**Matching a target maximum zone-centre phonon frequency without LO shift within crystals that contain lithium**

Which of these 12 crystals that contain lithium has a maximum zone-centre phonon frequency without LO shift of 797.3 cm⁻¹, within 20.0 cm⁻¹? I calculate the maximum zone-centre phonon frequency without LO shift one candidate at a time, with SevenNet-l3i5 in SevenNet.

Known bulk moduli of the candidates, from earlier calculations:

| candidate | bulk modulus (GPa) |
|---|---|
| Li2NbVS6 (R-3) | 57.45 |
| Li6BiAsO8 (P2) | 82.60 |
| Li2ZnCdF6 (R3) | 52.67 |
| Li2NbBiS6 (R-3) | 21.70 |
| LiInSeS (I2_12_12_1) | 32.07 |
| Li2AlGaO4 (C2/m) | 135.36 |
| CsLiMoO4 (F-43m) | 31.88 |
| Li4CuAgSb2 (R3m) | 48.43 |
| Li2NbVO6 (P4/m) | 141.67 |
| Li2Al3AgO6 (C2/m) | 133.93 |
| Cs2LiLuCl6 (R-3m) | 16.81 |
| LiZr4CuS8 (F-43m) | 74.46 |

My choice follows earlier results for crystals that contain lithium, in which the maximum zone-centre phonon frequency without LO shift is mostly higher where the bulk modulus is higher.

1. CsLiMoO4 comes first. It gives 904.8 cm⁻¹.
2. That is above the target. Next is Cs2LiLuCl6, with a lower bulk modulus of 16.81 GPa. Result: 295.9 cm⁻¹.
3. That is below the target. Next is Li2NbBiS6, with a higher bulk modulus of 21.70 GPa. Result: 324.0 cm⁻¹.

The search did not find the crystal. I expect its bulk modulus to be between 21.70 GPa and 31.88 GPa, given the results so far and the rule that guided the search. No untried candidate lies in that window. The nearest was CsLiMoO4, at 904.8 cm⁻¹.